This study identifies, by calculation, the share of In replaced by Al required for the density of InSb (zinc blende) to equal 5.07 g/cm³ within 0.07 g/cm³. All runs use PBEsol as implemented in VASP 6.6.1. Runs are available exclusively at 0, 25, 50, 75 and 100 %, and no intermediate settings were examined.

An initial run at 75 % yields 4.64 g/cm³. The value is too low. Since one run alone does not show which way to proceed, a further run is made at 50 %, which yields 5.03 g/cm³. At 50 %, the value of 5.03 g/cm³ lies within tolerance, concluding the search after two runs.